Finding the biaxial strain in the (001) plane that gives CdSi2SnO7 (C2) the wanted strain normal to the plane

We look for the biaxial strain in the (001) plane that brings the strain normal to the plane of CdSi2SnO7 (C2) to -1.485 %, to within 0.200 %, calculating with PBE in VASP. The settings available for the runs were -1.5, -0.75, +0.75 and +1.5 %, and no others.

We start at +0.75 %, which gives -0.784 %.

The value so far is too high. Since a crystal that is stretched in a plane usually gets thinner across it, the next setting should lie on the side that corrects this, so we try +1.5 %, which gives -1.565 %.

That is close enough to the target of -1.485 %, and the search stops after two runs.

From interpolation between the runs, exactly -1.485 % corresponds to roughly +1.423 %.